We want the share of Cl replaced by F at which SbI3Cl8 (P-1) has a formation energy of −1.6713 eV/atom, to within 0.0500 eV/atom. To find it we run PBE+D3(BJ) in the unnamed code at several settings. Calculations can be done at 0, 37.5, 87.5 and 100 %, and at no other setting.

The first run, at 0 %, gives −0.6390 eV/atom. With the first run at an end of the range and its value too high, there is just one side left to search. Next in line is 87.5 %, giving −1.5326 eV/atom.

The value moved toward the target but did not reach it, so we push on to 100 %. The result is −1.6783 eV/atom. That is within the tolerance, so the search ends here.

To keep the record complete, every run described above appears in the table below, earliest first.

```json
[
  {"share replaced (%)": 0, "formation energy (eV/atom)": -0.6390},
  {"share replaced (%)": 87.5, "formation energy (eV/atom)": -1.5326},
  {"share replaced (%)": 100, "formation energy (eV/atom)": -1.6783}
]
```